Which of 10 crystals of space group R3m has a mean nearest-neighbour distance of 2.62 Å, within 0.03 Å? Candidates are calculated one by one, using PBEsol in VASP. The mean atomic mass of each candidate is already known and is listed below.

```
candidate	mean atomic mass (u)
Si3Pb5	140
CoIr2Ru2	129
Al2Ga2SbAs3	67
Si3Ge3Sn2C2	56
Ga5Sb2P3	69
AlSbAsN	59
Sn6BiAs	125
MgCdCu2O4	41
PtPbTeS	140
Bi4Sb3As	160
```

For crystals of space group R3m, previous results indicate that the mean nearest-neighbour distance is mostly larger where the mean atomic mass is higher. The choice of the next candidate follows this trend. PtPbTeS was calculated first and gives 2.68 Å. The value exceeds the target. We therefore moved to CoIr2Ru2, whose mean atomic mass is lower at 129 u, and obtained 2.60 Å. This crystal meets the requirement, and no further candidates need checking.